Of 12 crystals of space group Pmm2, one is sought whose transverse speed of sound comes to 3.1 km/s, within 0.1 km/s. Each candidate is calculated in turn with PET-OMat-S in UPET. From earlier calculations, the candidates have the following values of mean nearest-neighbour distance:

```
candidate    mean nearest-neighbour distance (Å)
In4Sb2AsP                                 2.7306
Fe2Co2Ni3Pd                               2.4966
NiIrSi2                                   2.3780
Al5GaAsP5                                 2.3905
TiTa2NbN4                                 2.2119
FeCo2Ni                                   2.4637
NbVCN                                     2.1597
In3Cu2Au2Sn                               2.7350
Zr2HfVN4                                  2.2059
DyZrHf2                                   3.1957
CuIrWMo                                   2.7087
Ga2InAuSb4                                2.7131
```

Among crystals of space group Pmm2, a larger mean nearest-neighbour distance has mostly gone with a lower transverse speed of sound in earlier results, and the search uses this as a guide.

First comes Ga2InAuSb4. Its transverse speed of sound is 1.4 km/s.

To raise the result, a crystal with a smaller mean nearest-neighbour distance is taken: TiTa2NbN4 (2.2119 Å). Its result is 4.4 km/s.

A linear estimate from the last two results points to a mean nearest-neighbour distance of about 2.4291 Å. The closest remaining candidate is FeCo2Ni, at 2.4637 Å, which gives 3.0 km/s.

This is the crystal that was looked for, and the search stops here.